Which strain along [001] under uniaxial stress gives SiGe2C (P-4m2) an elastic constant C13 of 79.5 GPa, within 0.7 GPa? Runs with PBEsol in Quantum ESPRESSO are carried out until this is settled. Calculations can be carried out only at the following settings: -3, -2, -1 and 0 %.

At 0 %, the calculation yields 70.8 GPa. An extreme setting was tried first. Its result falls short of the target, which leaves settings on one side only. Next: −2 %, with 79.5 GPa. This agrees with the target of 79.5 GPa within the tolerance, which concludes the search after two runs.